The goal is a transverse strain of -0.25 % for InAlN2 (R3m), with a tolerance of 0.04 %, and the setting we vary is the strain along [0001] under uniaxial stress. Each run is a PBE+D3 calculation in CP2K. We can only run the calculation at a fixed set of settings, namely -1.6, -0.8, +0.8 and +1.6 %.

We start at -0.8 % and get 0.19 %. The current value is too high. It is known that a crystal that is stretched in one direction usually shrinks across it. Following that, the next setting is +1.6 %, with a result of -0.36 %. A linear estimate from the last two points puts the target near +1.12 %. So we go to +0.8 %, the closest available setting, and get -0.18 %. Here we run out of settings. The target, -0.25 %, falls between the results for +0.8 % and +1.6 %, which sit next to each other in the list, yet both miss the tolerance. The nearest is +0.8 % with -0.18 %, and a linear estimate between them puts the target at roughly +1.11 %.

For reference, here is every run in the order it was made.

| strain (%) | transverse strain (%) |
|---|---|
| -0.8 | 0.19 |
| 1.6 | -0.36 |
| 0.8 | -0.18 |